## Choosing the pressure that gives NbAl3 (I4/mmm) a target lattice parameter c

The task in this exercise is to find the pressure that brings the lattice parameter c of NbAl3 (I4/mmm) to 8.50 Å, to within 0.01 Å, using PET-OMAD-S as implemented in UPET. Calculations are available only at the following settings: 0, 1.5, 3 and 6 GPa.

A first calculation at 0 GPa returns 8.57 Å. Physics tells us that pressure usually shortens the lattice parameters. With the current value too high, the search moves to 3 GPa, which gives 8.50 Å. So 3 GPa is the answer, giving 8.50 Å.